This section follows a search for the isotropic strain at which the volume per atom of HgS (rock salt) equals 19.79 Å³ within 0.10 Å³, using PBEsol in the unnamed code. Runs exist for -5.94, -0.84, -0.43, 0, +1.37, +1.63 and +5.59 % and for no other settings, so the question has to be answered on this grid.

We start at -5.94 % and obtain 16.87 Å³.

As a stretched lattice has more volume per atom, and the present value is too low, the search moves towards -0.43 %. With this setting we obtain 20.02 Å³.

A linear estimate based on the last two runs places the target at roughly -0.83 %. At -0.84 %, the closest setting we can use, the result is 19.77 Å³.

The result therefore meets the target of 19.79 Å³ within the tolerance, and we end the search.